Which of 9 films with (110) faces has an ionisation energy of 6.15 eV, within 0.10 eV? We calculated the ionisation energy with PBE0@PBE in GPAW 26.7.0, one candidate at a time. Prior to these calculations, the geometries were relaxed with PBE.

The following table gives the band gap of the candidates, taken from earlier calculations.

```
candidate      crystal structure             film  band gap (eV)
AlAs(110)            zinc blende            8.1 Å            2.4
BN(110)              zinc blende            9.0 Å            4.5
Y2Si2O7(110)                C2/m            5.4 Å            6.1
SiC(110)             zinc blende  6.2 Å, H-capped            4.1
Mg2SO(110)                P4/mmm            9.7 Å            5.2
ZrSiO4(110)             I4_1/amd            7.1 Å            6.9
Cd2As2O7(110)               C2/m            5.6 Å            4.5
TaAlO4(110)                 C2/m           10.9 Å            6.4
Pb2SeS(110)               P4/mmm           12.2 Å            2.3
```

Among films with (110) faces, a larger band gap has mostly been found together with a higher ionisation energy in earlier results, and the selection of candidates was guided accordingly.

The search started with Mg2SO(110), whose ionisation energy comes out as 6.98 eV. The value lies above the target. The next candidate, SiC(110), has a smaller band gap of 4.1 eV and gives 6.14 eV. The result lies within the tolerance, and this crystal is therefore the one sought.